### On the biaxial strain in the (100) plane at which RhRu2 (Cmcm) attains a set mean nearest-neighbour distance

Target: a mean nearest-neighbour distance of 2.61 Å for RhRu2 (Cmcm), within 0.01 Å, reached by adjusting the biaxial strain in the (100) plane. Each run is a PBEsol calculation in VASP. No settings other than -3, -2, -1 and 0 % are available for runs.

A first run at 0 % gives 2.64 Å. The value so far is too high. Since stretching a crystal usually moves its atoms apart, -1 % was run next. It gave 2.61 Å. With this, the target of 2.61 Å is matched within the tolerance. The search ends here.